Matching a wanted electron affinity within films that contain oxygen

Target: an electron affinity of 5.199 eV, with a tolerance of 0.090 eV, from a pool of 9 films that contain oxygen. We calculate candidates one by one with LDA in VASP. Structure relaxation was done first, with PBEsol, and the values here build on those structures. We already have the band gap for all candidates from earlier calculations. Here they are.

```json
[
  {"candidate": "Cu2O(111)", "crystal structure": "Pn-3m", "film": "4.9 Å", "band gap (eV)": 0.8},
  {"candidate": "Na2SO4(010)", "crystal structure": "Fddd", "film": "12.2 Å", "band gap (eV)": 4.3},
  {"candidate": "CdO(10-10)", "crystal structure": "wurtzite", "film": "15.7 Å", "band gap (eV)": 0.2},
  {"candidate": "ZrSiO4(001)", "crystal structure": "I4_1/a", "film": "7.8 Å", "band gap (eV)": 4.1},
  {"candidate": "Bi2SeO2(101)", "crystal structure": "I4/mmm", "film": "7.4 Å", "band gap (eV)": 1.6},
  {"candidate": "LiAlO2(001)", "crystal structure": "P4_12_12", "film": "4.7 Å", "band gap (eV)": 3.5},
  {"candidate": "MgGeO3(100)", "crystal structure": "Pnma", "film": "10.3 Å", "band gap (eV)": 2.1},
  {"candidate": "LiNbO3(0001)", "crystal structure": "R-3", "film": "9.4 Å", "band gap (eV)": 4.0},
  {"candidate": "CaMoO4(001)", "crystal structure": "–", "film": "8 Å, O at the surface", "band gap (eV)": 3.3}
]
```

The choice follows a trend seen for films that contain oxygen. Earlier results show that a larger band gap mostly comes with a smaller electron affinity.

The first calculation, for LiNbO3(0001), gives an electron affinity of 3.094 eV.

That is too low, so the next pick has a smaller band gap: Bi2SeO2(101), at 1.6 eV. It gives 3.358 eV.

Below the target, so a smaller band gap is next: CdO(10-10) with 0.2 eV. Result: 5.845 eV.

A straight line through the last two results puts the target at a band gap of about 0.6 eV. The nearest remaining candidate is Cu2O(111), at 0.8 eV, and it gives 4.785 eV.

So here is where the search ends. Going by the results so far and the rule we searched with, the crystal we want should have a band gap between 0.2 eV and 0.8 eV. None of the untried candidates falls in that window. The closest we got was Cu2O(111), at 4.785 eV.